**Identifying a crystal with the target minimum direct gap among crystals that contain zinc**

Which of 13 crystals that contain zinc has a minimum direct gap of 1.4 eV within 0.1 eV? The minimum direct gap is calculated with r2SCAN in VASP, one candidate at a time. Earlier calculations give the following values of mean nearest-neighbour distance for the candidates.

| candidate | structure | mean nearest-neighbour distance (Å) |
|---|---|---|
| ZnCd3TeSe3 | P3m1 | 2.61 |
| ZnCd3Se2S2 | Cm | 2.47 |
| Zn3BeS4 | P3m1 | 2.25 |
| CaZn2P2 | P-3m1 | 2.52 |
| Cs2ZrZn3F12 | R-3m | 2.11 |
| ZnSnO3 | Amm2 | 1.97 |
| Zn2Al3InO8 | Cm | 1.91 |
| ZnCdSi4O10 | Amm2 | 1.74 |
| Zn2SiGeP4 | Pc | 2.28 |
| Mg2Zn2SeS3 | R3m | 2.40 |
| Zn4SeS3 | Pm | 2.34 |
| KZnF3 | cubic perovskite | 2.19 |
| ZnCu2GeSe2S2 | Pmn2_1 | 2.30 |

Since earlier results for crystals that contain zinc show that a larger mean nearest-neighbour distance mostly goes with a smaller minimum direct gap, the choice follows this trend.

We start with Mg2Zn2SeS3, whose minimum direct gap comes out as 2.4 eV. The value exceeds the target, so CaZn2P2, with a larger mean nearest-neighbour distance of 2.52 Å, comes next and gives 1.4 eV. This is the crystal sought, and the search ends.